Search over pressure for a chosen volume per atom of LaAgO2 (R-3m)

For LaAgO2 (R-3m), the pressure that gives a volume per atom of 17.3 Å³, within 0.1 Å³, is sought with LDA calculations in CP2K. Runs can be made at 0, 2.5, 5 and 10 GPa and at no other settings.

A first calculation at 2.5 GPa yields 18.3 Å³. Because pressure lowers the volume per atom, a value that is too high points to 5 GPa. That setting gives 17.9 Å³. The last two runs, joined by a straight line, point to about 8.7 GPa. 10 GPa is the closest available and gives 17.3 Å³. That meets the target of 17.3 Å³ within tolerance. The search stops here, after three runs.